## Among germanium-doped crystals, a crystal with the wanted substitution energy

This section searches 13 germanium-doped crystals for one whose substitution energy is 1.072 eV, within 0.200 eV. Each candidate is calculated in turn with LDA in VASP. The following table lists the change in volume per atom of each candidate, taken from earlier calculations.

```
candidate   crystal structure                                                               defect  change in volume (%)
ScGaIn4N6                P3m1                                           Ge-doped, cell of 36 atoms                  −1.6
SnPbBi2O6                  R3                                           Ge-doped, cell of 40 atoms                  −0.3
AlB3As2P2                 R3m                                           Ge-doped, cell of 32 atoms                  −0.8
Ga3AsPN                  P3m1                                           Ge-doped, cell of 24 atoms                   0.7
CeOs4P12                 Im-3                                           Ge-doped, cell of 34 atoms                   0.7
Mg2NbAlO6                  R3                                           Ge-doped, cell of 40 atoms                   0.8
MgAl2InSi2             Pmn2_1                                           Ge-doped, cell of 24 atoms                   0.6
AlNi                CsCl type                                           Ge-doped, cell of 32 atoms                   0.1
GaInO3                    R3c                                           Ge-doped, cell of 40 atoms                  −0.3
TaNbP2                   Imm2  Ge-doped, +0.5% biaxial strain in the (010) plane, cell of 36 atoms                   0.5
SiC                  wurtzite                                           Ge-doped, cell of 36 atoms                   4.4
Ag2SiTeO6                  R3                                           Ge-doped, cell of 40 atoms                   1.1
GaAlP2                     Cm                                           Ge-doped, cell of 32 atoms                   0.1
```

In earlier results for germanium-doped crystals, a higher substitution energy is mostly found together with a larger change in volume per atom. This helps in picking the next candidate.

Starting with Ge-doped GaAlP2, the calculation gives 1.462 eV. The result lies above the target. The next candidate therefore has a smaller change in volume per atom: Ge-doped GaInO3, at −0.3 %, which gives 1.148 eV. This matches the target of 1.072 eV, so the search stops with this crystal.